The density of crystals that contain tungsten: a screening study

Here the question is which of 14 crystals that contain tungsten reaches a density of 5.04 g/cm³, give or take 0.50 g/cm³. The density is computed for one candidate at a time, with PBEsol in VASP. The following table lists the candidates together with their known mean atomic mass.

```
candidate         mean atomic mass (u)
W3PN2 (P-62c)                   101.75
Rb2WCl6 (Fm-3m)                  63.05
CoW (P4/mmm)                    121.39
ReW4 (R-3m)                     184.31
CuIrWMo (Pmm2)                  133.89
ZrNbWC3 (P3m1)                   67.33
Cr3WO8 (Cmmm)                    38.98
Co4Ir2WMo (Amm2)                112.50
CaMg14W (P-6m2)                  35.26
TaW2Ge6 (C222)                  109.38
Sr2MgWO6 (I4/m)                  47.94
Ca2ZnWO6 (Fm-3m)                 42.54
WMo2O9 (P-3m1)                   43.31
HfNbW2Mo2 (Imm2)                138.50
```

For crystals that contain tungsten, earlier results suggest that the density is mostly higher where the mean atomic mass is higher. We use this as a guide.

CoW is the first candidate. Its result is 15.83 g/cm³. The result lies above the target, so we pick CaMg14W, whose mean atomic mass of 35.26 u is lower. Its result is 2.64 g/cm³. From a straight line through the two most recent results, the target corresponds to a mean atomic mass of about 50.93 u. The closest remaining crystal is Sr2MgWO6 (47.94 u), with a result of 6.47 g/cm³. A linear estimate from the last two results places the target near a mean atomic mass of 43.21 u. The nearest remaining candidate is WMo2O9 (43.31 u), which yields 5.26 g/cm³. This crystal therefore meets the target of 5.04 g/cm³, and the search is complete.